# Determination of the thickness of a film with (110) faces at which ZnO (zinc blende) attains a given minimum direct gap

For ZnO (zinc blende), the minimum direct gap depends on the thickness of a film with (110) faces. The aim is to find the setting that gives 1.34 eV within a tolerance of 0.01 eV, and LDA calculations in CP2K 2026.2 are used for this. The calculations were performed on structures previously relaxed with r2SCAN. It is assumed that runs are possible at 6.4, 8.1, 9.7 and 11.3 Å and at no other settings.

First, the calculation is carried out at 8.1 Å. The result is 1.21 eV. As the result lies too low and one run gives no direction, a second calculation is carried out at 6.4 Å. It yields 1.34 eV. Since this lies within the tolerance, no further run is needed.